The aim is a mean nearest-neighbour distance of 2.0738 Å for MgCdSn2O6 (R3), with a tolerance of 0.0004 Å. The required strain along [0001] under uniaxial stress is located by a series of PBEsol calculations in VASP. The settings considered here are restricted to 0, +1.5, +3 and +4.5 %.

The search is begun at 0 %, where 2.0715 Å is found. It is known that stretching a crystal usually moves its atoms apart. With the current value too low, the calculation was therefore repeated at +3 %, which yielded 2.0767 Å.

A straight line through the last two runs reaches the target at about +1.3 %. The nearest available setting, +1.5 %, gives 2.0740 Å. With this value, the target of 2.0738 Å is met within the tolerance, so the search was ended after three runs.

All runs described above are listed in the table below in the order in which they were performed.

```
strain (%)  mean nearest-neighbour distance (Å)
0                                        2.0715
3                                        2.0767
1.5                                      2.0740
```